## Tuning the uniaxial stress of MgZnO2 (P3m1) through the strain along [0001] under uniaxial stress

Using LAMMPS with rigid-ion Morse, we search for the strain along [0001] under uniaxial stress at which the uniaxial stress of MgZnO2 (P3m1) equals −1.10 GPa to within 0.09 GPa. For this question, results are available only for -3, -1.5, +1.5 and +3 %.

The first run, at +3 %, gives 2.74 GPa. We know that more stretching needs more tensile stress. With the current value too high, this points to −1.5 % as the next setting, and the run there gives −0.89 GPa.

Since the last step went the right way without going far enough, we take −3 %, further along. It yields −1.36 GPa. At this point the search stops. The results for −3 % and −1.5 %, two adjacent settings, enclose the target of −1.10 GPa, but neither is within the tolerance, and no setting lies between them. Of the two, −1.5 % comes closest with −0.89 GPa. Interpolating linearly, one would expect the target near −2.2 %.